# Required strain along [010] under uniaxial stress for a target volume per atom in ScTaO4 (Cmmm)

This memo tracks a search on ScTaO4 (Cmmm). The strain along [010] under uniaxial stress is varied until the volume per atom is 11.805 Å³ within 0.020 Å³. All runs use rSCAN in VASP 6.6.1. Results can be obtained only for -2, -1, 0, +1 and +2 %.

The first run is at +1 %. It gives 11.982 Å³. Current result: too high. From physics, stretching a crystal usually gives it more volume. So the search moves to -1 %. Result: 11.803 Å³. That meets the target of 11.805 Å³ within the tolerance. No further runs are needed. For reference, interpolation puts exactly 11.805 Å³ at about -0.98 %.